This search looks among 15 crystals that contain sulfur for one whose mean nearest-neighbour distance is 2.5647 Å within 0.0200 Å, calculating candidates one by one with r2SCAN in the unnamed plane-wave code. The table below gives the known mean atomic mass of each candidate.

```
candidate      structure  mean atomic mass (u)
NbS            NiAs type                 62.48
LiCuS           P4_2/mmc                 34.18
Mg3Zn2HgSe2S4         Cm                 57.54
MgCdS2             P-4m2                 50.21
Hg5Te2S3             R3m                135.43
Cd4SeS3             Pmm2                 78.10
CsLaS2              R-3m                 83.98
La3TeS2           I4/mmm                101.41
Ga2In2Te5S            Cm                103.91
SnSO               P2_13                 55.59
MgCd4Te4S             Cm                101.64
Zn3CdSeS3           P3m1                 60.46
Mg2GeSnS6             R3                 43.23
InAgSeS             P3m1                 83.43
Zn3HgTeS3             Cm                 77.56
```

The choice of candidates was guided by earlier results for crystals that contain sulfur, in which a higher mean atomic mass mostly came with a larger mean nearest-neighbour distance. The first candidate is Zn3HgTeS3, whose mean nearest-neighbour distance comes out as 2.4215 Å. This is too low, so a crystal with a higher mean atomic mass comes next: La3TeS2, whose mean atomic mass is 101.41 u. It gives 2.9512 Å. The straight line through the last two points reaches the target at a mean atomic mass near 84.01 u, and CsLaS2, whose mean atomic mass of 83.98 u is closest among those left, yields 3.0844 Å. Against the rule of thumb, the step to CsLaS2 moved the result away from the target. The mean atomic mass is therefore not all that matters, and we carry on. With the result too high, the search moves to Cd4SeS3, whose mean atomic mass of 78.10 u is lower, and obtains 2.5582 Å. That places it within the tolerance, and the search concludes after four runs.